# Searching crystals of space group Cm for a chosen effective electron mass

This example shows how to search 13 crystals of space group Cm for an effective electron mass of 0.664 mₑ, to within 0.020 mₑ, by calculating the effective electron mass of one candidate at a time with r2SCAN+D3(BJ) in VASP.

Here is the minimum direct gap of each candidate, as found in earlier calculations.

| candidate | minimum direct gap (eV) |
|---|---|
| Ga4Se3S | 1.592 |
| AlGaBN3 | 2.796 |
| GaIn3Se3S | 0.950 |
| W3MoTeS7 | 1.655 |
| In6TeSe2S3 | 0.973 |
| ZnCdBr2Cl2 | 3.977 |
| BiSb3Te2Se4 | 0.684 |
| BiSbSe3 | 0.405 |
| AlIn7Te8 | 0.919 |
| Ga4In2Se3S3 | 1.409 |
| AlGaB2N4 | 4.517 |
| In2SeS | 1.822 |
| ScSb3Te2Se4 | 1.001 |

In earlier results for crystals of space group Cm, the minimum direct gap and the effective electron mass mostly rise together, with a larger minimum direct gap going with a larger effective electron mass. This tells us which candidate to pick.

Our first calculation is for W3MoTeS7, and it gives 0.585 mₑ.

Too low. Following the rule of thumb, we move to a larger minimum direct gap and try In2SeS (1.822 eV), which gives 0.286 mₑ.

The result for In2SeS has moved away from the target, against the rule of thumb, so minimum direct gap is not all that counts. We carry on with the search. We are below the target, so we go to AlGaB2N4, whose minimum direct gap is larger at 4.517 eV. This gives 0.661 mₑ.

This lies within the tolerance, so we have found our crystal after three runs.